Using PBE in GPAW 26.7.0, we search for the thickness of a film with (11-20) faces that gives B2PN (P3m1) an ionisation energy of 4.709 eV, within 0.040 eV. Before these calculations, the structures were relaxed with a different method, PBEsol. At settings other than 5.8, 7.2, 8.6 and 10.1 Å, no runs could be done.

A first run at 7.2 Å results in 4.893 eV. Too high so far, and with only one run the direction is not known. A second run at 10.1 Å gives 4.543 eV.

The runs at 7.2 Å and 10.1 Å enclose the target, so we continue at 8.6 Å in between. This gives 4.693 eV. This is within the tolerance, so the search ended after three runs.